### Selection among sheets that contain titanium by energy above the bulk

Which of 12 sheets that contain titanium has an energy above the bulk of 0.240 J/m², within 0.007 J/m²? Candidates were calculated one after another with rev-vdW-DF2 in VASP. Values of the mean nearest-neighbour distance from earlier calculations are available for all candidates and are collected in the table below.

```
candidate	form	mean nearest-neighbour distance (Å)
TiS2	4 layers	2.44
TiCl3	2 layers	2.41
ZrHf2TiSe8	single layer	2.61
ZrTiTe4	single layer	2.81
TiAsI	single layer	2.63
HfTiTe2Se2	single layer	2.66
TiSnSe2S2	2 layers	2.51
TiNiCl6	2 layers	2.35
Ti2MoSn2Se10	single layer	2.58
TiTaSnS6	single layer	2.42
TiSnTe2Se2	single layer	2.66
Zr2TiWSe8	2 layers	2.59
```

In earlier results for sheets that contain titanium, those with a larger mean nearest-neighbour distance were mostly found to have a higher energy above the bulk, and the candidates were selected accordingly.

1. With TiNiCl6 as the first candidate, the energy above the bulk is 0.227 J/m².
2. Being too low, the value calls for a larger mean nearest-neighbour distance. For TiCl3, with 2.41 Å, the result is 0.237 J/m².

Accordingly, this is the crystal being sought, found after two runs.